Finding the pressure for a set lattice parameter c in CuIrWMo (Pmm2)

Here, r2SCAN calculations in VASP 6.6.1 locate the pressure that gives CuIrWMo (Pmm2) a lattice parameter c of 4.705 Å to within 0.005 Å. Runs are possible at 0, 5, 10 and 20 GPa only.

The first run, at 0 GPa, gives 4.810 Å. So far the result is too high, and pressure usually shortens the lattice parameters. The next run therefore uses 5 GPa and yields 4.781 Å. A linear estimate from the last two runs puts the target near 18.1 GPa. The run at 20 GPa, the closest setting available, gives 4.705 Å. The value falls within the tolerance of the target, which ends the search.

For reference, the table lists each run in the order in which it was performed.

| pressure (GPa) | c (Å) |
|---|---|
| 0 | 4.810 |
| 5 | 4.781 |
| 20 | 4.705 |